The aim is to find, among 16 crystals of four elements, one with a maximum zone-centre phonon frequency without LO shift of 120 cm⁻¹ within 20 cm⁻¹. Candidates are calculated one at a time with PET-OMat-S in UPET. For each candidate, previous calculations provide the volume per atom, as shown below.

<table>
<tr><th>candidate</th><th>volume per atom (Å³)</th></tr>
<tr><td>Na2YBiSb (P4/nmm)</td><td>29.908</td></tr>
<tr><td>TiTaW5Mo (R3m)</td><td>16.281</td></tr>
<tr><td>AlGa3In2N6 (Pm)</td><td>12.960</td></tr>
<tr><td>Au6TeSCl2 (C2)</td><td>23.995</td></tr>
<tr><td>YSc2B3N6 (C2)</td><td>13.336</td></tr>
<tr><td>Hf2TaSiC2 (P3m1)</td><td>14.013</td></tr>
<tr><td>Ca4NbSbS8 (C2/m)</td><td>24.762</td></tr>
<tr><td>B4SbAsP2 (R3m)</td><td>13.907</td></tr>
<tr><td>Hf2CoCuGe2 (R3m)</td><td>17.043</td></tr>
<tr><td>Al3Ga2Sb4P (R3m)</td><td>28.103</td></tr>
<tr><td>Mg6Zn2CN (P4/mmm)</td><td>16.389</td></tr>
<tr><td>CoNiSiSn (P4mm)</td><td>14.078</td></tr>
<tr><td>ScAlInN3 (Imm2)</td><td>11.070</td></tr>
<tr><td>Mg2NbBiN4 (I-4m2)</td><td>12.369</td></tr>
<tr><td>Co2Ni6Si3Ge (P3m1)</td><td>11.090</td></tr>
<tr><td>SnPb2Te2Se (P-3m1)</td><td>32.775</td></tr>
</table>

Within crystals of four elements, earlier data show that crystals with a larger volume per atom mostly have a lower maximum zone-centre phonon frequency without LO shift. This is used to direct the search.

For the first candidate, Au6TeSCl2, the maximum zone-centre phonon frequency without LO shift is found to be 256 cm⁻¹. The value lies above the target. The next candidate has a larger volume per atom: Ca4NbSbS8, at 24.762 Å³, which gives 362 cm⁻¹. Contrary to expectation, the result for Ca4NbSbS8 moved away from the target. This shows that the volume per atom alone is not decisive. The search proceeds. As the value is above the target, Na2YBiSb is tried next, having a larger volume per atom (29.908 Å³). It yields 298 cm⁻¹. Since the result is too high, SnPb2Te2Se is chosen next for its larger volume per atom of 32.775 Å³. The result is 134 cm⁻¹. This matches the target of 120 cm⁻¹ within the tolerance, so the search is complete.